We sought the strain along [010] under uniaxial stress at which the uniaxial stress of Si5Ge6Sn (Pmm2) reaches 1.5 GPa to within 0.2 GPa, using PBEsol calculations in GPAW. Runs are available at -1.5, -0.75, +0.75 and +1.5 % and at no other settings.

An initial calculation at +1.5 % returned 1.9 GPa. The current result was too high, and given that more stretching needs more tensile stress, the appropriate next setting was -0.75 %. This run returned -1.0 GPa. Since the target falls between the values obtained at -0.75 % and +1.5 %, we chose +0.75 %, which lies between them, and obtained 1.0 GPa. Although the target of 1.5 GPa is bracketed by the results for +0.75 % and +1.5 %, two neighbouring settings, neither lies within the tolerance, so the search stops without a match. The closest result is 1.9 GPa, obtained with +1.5 %. Interpolating linearly, the target would be reached at roughly +1.17 %.